I tried to determine the pressure at which Au2Bi (P6_3/mmc) reaches a lattice parameter c of 5.7570 Å, allowing a deviation of 0.0009 Å. All runs were done with PBEsol in GPAW 26.7.0. Runs were possible only at 0, 0.5, 1 and 1.5 GPa, so I had to choose from these values.

At 1.5 GPa, where I began, the value came out as 5.7390 Å.

Because pressure usually shortens the lattice parameters, and my value was too low, I tried 0.5 GPa next and obtained 5.7519 Å.

A linear estimate from the last two runs put the target at about 0.10 GPa. I could not use that value exactly, so I ran 0 GPa instead and obtained 5.7573 Å.

That is close enough to the target of 5.7570 Å, and the search ended after three runs.